# Selecting from crystals of space group I-4m2 by elastic constant C12

This section identifies which of 11 crystals of space group I-4m2 has an elastic constant C12 of 25.7 GPa, within 1.0 GPa. We calculated candidates one by one with Stillinger-Weber in LAMMPS.

Earlier calculations provide the volume per atom for all candidates. The table lists them.

\begin{tabular}{lr}
\hline
candidate & volume per atom (Å³) \\
\hline
Zn4HgS5 & 20.776 \\
ZnCd4TeS4 & 25.290 \\
Hg5Se4S & 27.508 \\
Cd3Te2Se & 31.796 \\
Cd2HgSe2S & 26.859 \\
Cd7Se2S5 & 25.626 \\
Zn5Te2SeS2 & 23.995 \\
Hg3TeS2 & 27.658 \\
Hg5TeSe4 & 29.200 \\
Zn3TeS2 & 22.811 \\
Cd4HgSe5 & 27.774 \\
\hline
\end{tabular}

Among crystals of space group I-4m2, a larger volume per atom mostly goes with a lower elastic constant C12, according to earlier results. This trend guided the search. Hg5TeSe4 was calculated first. It gives 32.7 GPa. The result exceeds the target. Cd3Te2Se, with its larger volume per atom of 31.796 Å³, gives 25.4 GPa. Its value matches 25.7 GPa within the tolerance, so this crystal is the one we looked for.